Which of these 9 crystals of space group P4mm has a density of 8.8 g/cm³, within 0.1 g/cm³? The density is calculated with HSEsol in the unnamed plane-wave code, one candidate at a time.

The mean atomic mass is already known for every candidate and is listed below.

| candidate | mean atomic mass (u) |
|---|---|
| Hf2Nb2CN3 | 74.6 |
| Al3NiCuIr | 65.9 |
| Ti2Nb2CN3 | 41.9 |
| In2BiSb | 140.1 |
| Zr2Nb2CN3 | 52.8 |
| NiRuSi2 | 54.0 |
| Nb2V2CN3 | 42.7 |
| Al3NiCuRu | 50.7 |
| Al3NiCuPt | 66.4 |

Since earlier results for crystals of space group P4mm show a higher mean atomic mass mostly going with a higher density, the search follows that pattern when choosing candidates.

First up is Nb2V2CN3. Its density comes out at 7.4 g/cm³.

The result is below the target, so the next candidate should have a higher mean atomic mass. Hf2Nb2CN3, with 74.6 u, comes out at 11.2 g/cm³.

Going by a linear estimate through the last two results, the target needs a mean atomic mass of about 54.5 u. Next is NiRuSi2, closest at 54.0 u, which gives 7.5 g/cm³.

A linear estimate from the last two results points to a mean atomic mass of about 61.2 u. The closest remaining candidate is Al3NiCuIr, at 65.9 u, and it gives 8.8 g/cm³.

That fits, so the search stops with this crystal.